### Finding the strain along [100] under uniaxial stress that gives MnCo7 (Cmm2) a desired density of states near the Fermi level

For MnCo7 (Cmm2), the strain along [100] under uniaxial stress is sought at which its density of states near the Fermi level comes to 1.21 states/eV per atom, within 0.01 states/eV per atom, by means of PBE calculations performed with VASP. Calculations are available only at 0, +1, +2 and +3 %, so the answer can be given only in terms of these settings.

The first run, at 0 %, gives 1.16 states/eV per atom. With the first run at one end of the range producing a value that was too low, only settings lying on one side were left to examine. Of these, +2 % came next, and the result was 1.21 states/eV per atom. This lies within the tolerance of the target, and the search therefore ends here.